**Which of the crystals that contain zirconium has the wanted density**

Among 9 crystals that contain zirconium, we look for a density of 5.468 g/cm³ within 0.200 g/cm³. Candidates are run one after another, with PBEsol in GPAW. The mean atomic mass of each candidate is already known:

| candidate | mean atomic mass (u) |
|---|---|
| ZrGeC2 (P3m1) | 47 |
| ZrPtGe2 (Pmc2_1) | 108 |
| Ba2ZrHfO6 (Fm-3m) | 64 |
| ZrFe6Si3Ge3 (P3m1) | 56 |
| Zr2Ti2Si3Ge (Pm) | 54 |
| Zr3Pt (P6_3/mmc) | 117 |
| ZrTi3O8 (C222) | 30 |
| ZrWMo (Imma) | 124 |
| ZrHf3O8 (P-42m) | 63 |

For crystals that contain zirconium, those with a higher mean atomic mass mostly have a higher density. We use this to choose the next candidate.

The search begins with ZrFe6Si3Ge3. The result is 7.389 g/cm³. Above target. ZrTi3O8 has a lower mean atomic mass, 30 u, and gives 4.165 g/cm³. A line through the last two points suggests a mean atomic mass of roughly 41 u. Among those left, ZrGeC2 is closest at 47 u and gives 5.528 g/cm³. This crystal fits, and the search is done after three runs.